Calculations with VASP 6.6.1 at the LDA level are used to find the strain along [0001] under uniaxial stress at which LiNbCl6 (R-3) has an effective hole mass of 0.981 mₑ ± 0.010 mₑ. All structures had been relaxed beforehand using PBEsol. The data set contains runs at -2.4, -1.6, -0.8 and 0 % and at no other settings.

The first run, at -1.6 %, gives 0.908 mₑ. The result is too low. A second point at 0 % is needed to establish the direction. It gives 1.068 mₑ. A linear estimate based on the last two runs gives -0.87 %. The closest available setting is -0.8 %. It yields 0.983 mₑ. With 0.983 mₑ at -0.8 %, the target of 0.981 mₑ is met after three runs.